A target band gap among crystals of three elements

Using GPAW and r2SCAN, the band gap of 13 crystals of three elements is calculated one candidate at a time until a value of 4.35 eV within 0.20 eV is found. The crystal structures had been relaxed beforehand with PBE.

The mean atomic mass is already known for each candidate and is listed below.

```
candidate,mean atomic mass (u)
Au3AsSe4 (I-42m),122.71
In4AsP3 (P-43m),78.39
Al2CoCu (P4/mmm),44.11
LiGaF4 (R-3m),25.44
CdPbS2 (P4/mmm),95.93
ZnAl2Se4 (spinel),62.18
TaMoN (P3m1),96.97
ZrGeO4 (Cmmm),37.98
BaTiO3 (cubic perovskite),46.64
GaInAs2 (R3m),83.60
In2AsP (R3m),83.88
Na2NiAs2 (Cmcm),50.90
CoNiAs2 (Pnnm),66.87
```

The choice is guided by earlier results for crystals of three elements, in which a higher mean atomic mass mostly came with a smaller band gap.

A value of 0.00 eV is calculated for the first candidate, Al2CoCu. As the last value lies below the target, LiGaF4, with a lower mean atomic mass of 25.44 u, follows. It yields 4.97 eV. A straight line through the last two results puts the target at a mean atomic mass of about 27.77 u. Of the remaining candidates, ZrGeO4 comes nearest (37.98 u) and gives 1.80 eV. No crystal was found. The mean atomic mass sought was narrowed to the range from 25.44 u to 37.98 u by the results and the guiding rule, and no untried candidate falls within it. The closest value, 4.97 eV, was recorded for LiGaF4.